Which of 10 crystals that contain tellurium has a maximum zone-centre phonon frequency without LO shift of 311.2 cm⁻¹ within 5.0 cm⁻¹? Candidates calculated in turn with PET-MAD-S 1.6 using UPET. Mean nearest-neighbour distance for each candidate, from earlier calculations:

```
candidate            mean nearest-neighbour distance (Å)
HgPb5Te3S3 (P3m1)                                 2.8512
Na2HgSnTe2S2 (Fmm2)                               2.6137
LiGaTe2 (I4/mcm)                                  2.8276
HfTiTe4 (Pc)                                      2.8226
V3Au2TeS6 (P-62m)                                 2.3734
Cd4Te2SeS (Pm)                                    2.6516
TiTl2CdTe4 (I-42m)                                2.8785
Ge4Te3SeS4 (R3m)                                  2.5508
Zn2CdHgTe4 (Cm)                                   2.6990
LiSbTe2 (R-3m)                                    3.0289
```

For crystals that contain tellurium, earlier results give a trend: where the mean nearest-neighbour distance is larger, the maximum zone-centre phonon frequency without LO shift is mostly lower. The choice of candidates follows this.

The first candidate, TiTl2CdTe4, gives 266.2 cm⁻¹. To bring the result up, HfTiTe4 is calculated next, with a smaller mean nearest-neighbour distance of 2.8226 Å. It gives 216.1 cm⁻¹. Away from the target with HfTiTe4, contrary to what mean nearest-neighbour distance suggested. Continuing the search. To bring the result up, Na2HgSnTe2S2 is calculated next, with a smaller mean nearest-neighbour distance of 2.6137 Å. It gives 311.2 cm⁻¹. That meets the target of 311.2 cm⁻¹, so this crystal is the one looked for. Stopped after three runs.